A search among crystals of the NiAs type that contain tin for a prescribed minimum optical phonon frequency

The target is a minimum optical phonon frequency of 77 cm⁻¹, within 3 cm⁻¹, among 8 crystals of the NiAs type that contain tin. The minimum optical phonon frequency is obtained for one candidate at a time from PBEsol calculations in the unnamed plane-wave code.

The volume per atom of each candidate is known from earlier calculations and is listed below.

| candidate | volume per atom (Å³) |
|---|---|
| InSn | 28.3 |
| CuSn | 18.3 |
| RhSn | 18.8 |
| TiSn | 21.4 |
| CoSn | 16.4 |
| NiSn | 16.8 |
| PtSn | 20.0 |
| PdSn | 19.7 |

For crystals of the NiAs type that contain tin, earlier results indicate that the minimum optical phonon frequency is mostly lower where the volume per atom is larger. The choice of the next candidate follows this.

For CuSn, the first candidate, the calculated minimum optical phonon frequency is 116 cm⁻¹. The result lies above the target. Moving to a larger volume per atom, the next candidate is TiSn, at 21.4 Å³, and it gives 119 cm⁻¹. The result for TiSn does not follow the rule of thumb, as it moved away from the target. The volume per atom is therefore not all that matters, and the search is continued. Since the value is too high, a candidate with a larger volume per atom follows, namely InSn with 28.3 Å³. The calculation gives 76 cm⁻¹. The search is complete, since this crystal meets the target, 77 cm⁻¹.